The goal is to find which of 11 films with (11-20) faces has an electron affinity of 4.30 eV, within 0.05 eV. The electron affinity is calculated with r2SCAN+D4 in the unnamed code, one candidate at a time. Before these calculations, all structures were relaxed with r2SCAN.

The next table shows one value per candidate. It is the band gap, taken from earlier calculations.

| candidate | crystal structure | film | band gap (eV) |
|---|---|---|---|
| MgZnSe2(11-20) | P3m1 | 6.2 Å | 3.1 |
| ZnSe(11-20) | wurtzite | 6.1 Å | 2.8 |
| Be4CdSe2S3(11-20) | R3m | 7.2 Å | 3.2 |
| CaSb2O6(11-20) | P-31m | 5.3 Å | 2.9 |
| HgZnTe2(11-20) | R3m | 6.7 Å | 1.4 |
| GaInAs2(11-20) | R3m | 12.5 Å | 1.1 |
| MgS2(11-20) | R-3m | 10.0 Å | 1.4 |
| ZnHgTeSe(11-20) | P3m1 | 8.5 Å | 1.5 |
| GaInBiAs(11-20) | R3m | 6.6 Å | 0.4 |
| Al2In2P3N(11-20) | P3m1 | 3.8 Å | 2.4 |
| Zn2BeSe2S(11-20) | P3m1 | 3.8 Å | 3.6 |

Among films with (11-20) faces, a larger band gap mostly goes with a smaller electron affinity. This is known from earlier results. It helps us choose the next candidate.

The search begins with MgS2(11-20). Its electron affinity is 3.78 eV. This result is too low. So the next candidate should have a smaller band gap. I chose GaInBiAs(11-20), with a band gap of 0.4 eV. It gives 4.28 eV. The target of 4.30 eV is met within the tolerance. The search over crystals took two runs.